Which of 13 crystals of space group R3m has a Drude plasma energy of 3.91 eV, within 0.09 eV? The Drude plasma energy is calculated with PBEsol in the unnamed code, one candidate at a time. Known values of the Fermi velocity, from earlier calculations, are listed for each candidate below.

| candidate | mean Fermi velocity (×10⁵ m/s) |
|---|---|
| WSiC2 | 3.445 |
| Ti2AlN | 3.480 |
| TiTaC2 | 5.013 |
| Zr2CN | 4.476 |
| VWC2 | 3.951 |
| GaInSbN | 5.282 |
| Ta2GaC | 5.443 |
| TaWC | 5.174 |
| HfTiCN | 6.715 |
| TiWC | 2.684 |
| Ti2GaN | 3.396 |
| V2GaC | 3.263 |
| Ti2InN | 2.588 |

Previous results for crystals of space group R3m suggest a link: a higher Fermi velocity mostly comes with a higher Drude plasma energy. The choice of candidates follows this.

For a start, VWC2 is taken. Its Drude plasma energy is 4.97 eV. Since the value is too high, Ti2InN is chosen next for its lower Fermi velocity, 2.588 ×10⁵ m/s. It gives 3.24 eV. By a linear estimate from the last two results, the target lies near a Fermi velocity of 3.116 ×10⁵ m/s. The closest candidate left is V2GaC (3.263 ×10⁵ m/s). It gives 3.98 eV. This is the crystal the search was aiming for.